Here, 13 crystals that contain tin are candidates. One of them should have a density of 4.7 g/cm³, within 0.2 g/cm³. The candidates are calculated one by one with PBE, using CP2K 2026.2. The table below gives the known mean atomic mass of every candidate.

| candidate | structure | mean atomic mass (u) |
|---|---|---|
| Hf2Ge3SnN8 | Pm | 57.5 |
| Si5GeSn2 | Pm | 56.3 |
| In2Sn | antifluorite | 116.1 |
| KLaSn2O6 | Amm2 | 51.1 |
| Zr3Nb3SnSb | R3 | 99.1 |
| SiGe4Sn | Imm2 | 72.9 |
| Si6GeSn4C | C2 | 60.7 |
| Si6GeSn2C3 | Cm | 42.9 |
| LaPdRuSn2 | I-4m2 | 116.8 |
| Sr4Sn3 | I-43d | 100.9 |
| SnPb3Se4 | P4/mmm | 132.0 |
| CdCuSn2O4 | Amm2 | 59.7 |
| ZnSn2Se3 | P-3m1 | 90.0 |

For crystals that contain tin, earlier results indicate that mean atomic mass and density mostly rise together. The candidates are chosen with this in mind.

A first calculation is made for SnPb3Se4. It gives 7.4 g/cm³. Too high a value is found. Next comes ZnSn2Se3, whose mean atomic mass is lower, at 90.0 u. The result is 5.9 g/cm³. By a linear estimate, a mean atomic mass of about 56.4 u is needed. The closest remaining candidate is Si5GeSn2 (56.3 u). The result is 3.8 g/cm³. A straight line through the last two results puts the target at a mean atomic mass of about 70.7 u. Of the crystals left, SiGe4Sn comes nearest, with 72.9 u. It gives 4.7 g/cm³. SiGe4Sn gives 4.7 g/cm³. This meets the target of 4.7 g/cm³. The search took four runs.